# Target minimum direct gap among crystals that contain fluorine

Among 13 crystals that contain fluorine, a crystal with a minimum direct gap of 3.670 eV, within 0.100 eV, is sought. Each candidate is calculated in turn with rVV10 using the unnamed code. For each candidate, the formation energy from previous calculations is given in the table below.

| candidate | structure | formation energy (eV/atom) |
|---|---|---|
| SrCdPF | P4/nmm | -1.888 |
| HgH4C3NF2 | P-1 | -0.512 |
| CsLiCdF4 | P4/mmm | -2.436 |
| PH2C8SF3 | P-1 | -0.363 |
| H2C8SNF3 | P-1 | -0.387 |
| La2SeCl2F2 | R-3m | -3.165 |
| Ca2GeSnF8 | P4mm | -3.113 |
| Ge4NClF4 | Cm | -1.388 |
| PbH22C16Br6N2F2 | P-1 | -0.356 |
| Pb4NClF4 | Cm | -1.478 |
| TeH2C10O2F4 | P-1 | -0.434 |
| CaCdPF | P4/nmm | -1.810 |
| PH2SeC8F3 | P-1 | -0.311 |

Among crystals that contain fluorine, those with a higher formation energy have mostly had a smaller minimum direct gap in earlier results, and the search uses this as a guide.

The calculation for PH2C8SF3, chosen first, gives a minimum direct gap of 1.623 eV.

Since the value falls short of the target, a crystal with a lower formation energy is chosen next. This is CsLiCdF4, at -2.436 eV/atom, which gives 3.710 eV.

The search ends here, since this crystal meets the target within the tolerance.